Which of 12 crystals of space group I4/mmm has an elastic constant C33 of 332.1 GPa, within 4.0 GPa? To answer this, the elastic constant C33 is computed for each candidate in turn, with PBEsol in the unnamed plane-wave code. The mean nearest-neighbour distance of each candidate, known from earlier calculations, is listed in the following table.

```
candidate   mean nearest-neighbour distance (Å)
Y2CuO4                                    2.091
Al4CoNiRu2                                2.520
InAu2                                     2.817
AlCuPt2                                   2.632
Nb8Sn                                     2.813
Sc2InN3                                   2.213
Nb2Mo                                     2.758
AlCuPd2                                   2.611
Al4CuW                                    2.580
Sc2AlN3                                   2.091
Al4CuMo                                   2.573
NbNi2Si2                                  2.338
```

Previous results for crystals of space group I4/mmm show mean nearest-neighbour distance and elastic constant C33 varying in opposite directions in most cases, those with a larger mean nearest-neighbour distance having a lower elastic constant C33. This was used to direct the search. Starting with AlCuPt2, the calculated value is 267.7 GPa. To raise the result, a candidate with a smaller mean nearest-neighbour distance is selected: NbNi2Si2 (2.338 Å), giving 333.1 GPa. This crystal is therefore the one sought.